Using SCAN in GPAW, we look for the biaxial strain in the (001) plane at which SrLi2Ga2 (I4/mmm) reaches a mean nearest-neighbour distance of 2.7270 Å, allowing a deviation of 0.0010 Å. The calculations can only be run at the following settings: 0, +1, +2 and +3 %.

The search begins at 0 %, where the value is 2.7100 Å. As stretching a crystal usually moves its atoms apart, and the present value is too low, the search moves towards +1 %. With this setting we obtain 2.7181 Å.

A straight line through the last two runs reaches the target at about +2.1 %. The nearest setting available is +2 %, which gives 2.7268 Å. This is within the tolerance of the target, so the search ends here.